PBE calculations in VASP are used to find the biaxial strain in the (0001) plane at which the in-plane stress of Ta3AlC2 (P6_3/mmc) equals 8.2 GPa to within 0.9 GPa. Runs are available at -2, -1, +1 and +2 % and at no other settings.

We begin at +1 % and obtain 4.5 GPa.
The value obtained so far is too low. Since more stretching needs more tensile stress, the next run uses +2 %, which gives 8.1 GPa.
With this result inside the tolerance, we stop after two runs.